We want to find the biaxial strain in the (0001) plane at which Ga3As2P (P3m1) has an in-plane stress of -2.634 GPa, give or take 0.200 GPa. To find it, we run PBE in the unnamed plane-wave code. We can only run the calculation at a fixed set of settings, namely -1.5, -0.75, +0.75 and +1.5 %.

Our first setting is -0.75 %, and it gives -1.212 GPa.

The current value is too high. It is known that more stretching needs more tensile stress. Following that, the next setting is -1.5 %, with a result of -2.502 GPa. This result is within the tolerance, which ends the search.